## Screening of films that contain tungsten for a target density of states near the Fermi level

The task is to find which of 11 films that contain tungsten has a density of states near the Fermi level of 0.37 states/eV per atom, within 0.02 states/eV per atom. Single-candidate runs with PBE in Quantum ESPRESSO are used.

For each candidate, the mean nearest-neighbour distance from earlier calculations is as follows.

```json
[
  {"candidate": "TaWN2(11-20)", "crystal structure": "P3m1", "film": "4.6 Å", "mean nearest-neighbour distance (Å)": 2.006},
  {"candidate": "WO2(001)", "crystal structure": "rutile", "film": "5.4 Å", "mean nearest-neighbour distance (Å)": 1.917},
  {"candidate": "WMo4(100)", "crystal structure": "C2/m", "film": "12.9 Å", "mean nearest-neighbour distance (Å)": 2.637},
  {"candidate": "GaW4S8(001)", "crystal structure": "F-43m", "film": "4.9 Å", "mean nearest-neighbour distance (Å)": 2.345},
  {"candidate": "AuW3(111)", "crystal structure": "–", "film": "7 Å, Au at the surface", "mean nearest-neighbour distance (Å)": 2.628},
  {"candidate": "WP2(010)", "crystal structure": "Cmc2_1", "film": "11.2 Å", "mean nearest-neighbour distance (Å)": 2.291},
  {"candidate": "Ta2WCN2(010)", "crystal structure": "Amm2", "film": "9.2 Å", "mean nearest-neighbour distance (Å)": 2.036},
  {"candidate": "Co3W(111)", "crystal structure": "Cu3Au type", "film": "6.2 Å", "mean nearest-neighbour distance (Å)": 2.497},
  {"candidate": "WMo(010)", "crystal structure": "Cmmm", "film": "13.5 Å", "mean nearest-neighbour distance (Å)": 2.694},
  {"candidate": "Nb2W3(110)", "crystal structure": "–", "film": "11 Å, Nb at the surface", "mean nearest-neighbour distance (Å)": 2.753},
  {"candidate": "Pt3W(100)", "crystal structure": "I4/mmm", "film": "7.8 Å", "mean nearest-neighbour distance (Å)": 2.648}
]
```

The selection uses a trend seen in earlier results for films that contain tungsten: a larger mean nearest-neighbour distance mostly comes with a higher density of states near the Fermi level.

The first candidate is AuW3(111). Its density of states near the Fermi level comes out as 0.92 states/eV per atom.

The result is too high. Ta2WCN2(010), with a smaller mean nearest-neighbour distance of 2.036 Å, follows and gives 0.57 states/eV per atom.

Since the result exceeds the target, the search turns to WO2(001), whose mean nearest-neighbour distance is smaller, at 1.917 Å. Its result is 0.19 states/eV per atom.

Linear estimate from the last two points: target at a mean nearest-neighbour distance of about 1.973 Å. Closest remaining candidate: TaWN2(11-20), at 2.006 Å. Result: 0.37 states/eV per atom.

With a deviation from 0.37 states/eV per atom inside the tolerance, this crystal is the one sought.